Calculations with DD-r2SCANH in VASP 6.6.1 are used to find the biaxial strain in the (10-10) plane at which the minimum direct gap of GaN (wurtzite) equals 3.60 eV to within 0.02 eV. All calculations start from structures relaxed earlier with r2SCAN. Only the settings -2, -1, 0, +1 and +2 % were available for the runs.

At 0 %, the first run yields 3.54 eV. This is too low, and a single run does not show which way to go, so a second run is made at -1 %. It gives 3.64 eV. The search ends without a match. Between -1 % and 0 %, which are neighbours among the available settings, the result passes the target of 3.60 eV, yet both values stay outside the tolerance. Of the two, -1 % comes closest, at 3.64 eV, and linear interpolation places the target near -0.6 %.